At which share of Si replaced by In does the distance to the site's neighbours of Mo2Si3Ge (Amm2) reach 2.751 Å, within 0.002 Å? This is determined by calculations with SevenNet-0 in SevenNet 0.13.0. Only the settings 0, 5.56, 8.33 and 16.67 % are available for calculation.

A first run at 0 % gives 2.657 Å. 8.33 % was chosen next, because the first run, made at one end of the range, had given a value that was too low and left settings on only one side. It gave 2.755 Å. The runs at 0 % and 8.33 % lie on either side of the target, so 5.56 % is tried. 2.751 Å is obtained. This is within the tolerance, and the search ends.